# Thickness of a film with (100) faces as a route to a target surface energy in TaWMo (I4mm)

At what thickness of a film with (100) faces does the surface energy of TaWMo (I4mm) reach 3.85 J/m² within 0.01 J/m²? Runs with PBEsol in VASP settle this. Calculations are available only at 4.8, 6.4, 7.9 and 9.5 Å, so the answer must be chosen from these settings.

The first run, at 6.4 Å, gives 3.87 J/m². With the value above the target and no slope available from one run, a second run is made at 7.9 Å, giving 3.93 J/m².

The last step went the wrong way, so the next run is on the other side, at 4.8 Å. It gives 3.85 J/m². The result is within the tolerance, which ends the search after three runs.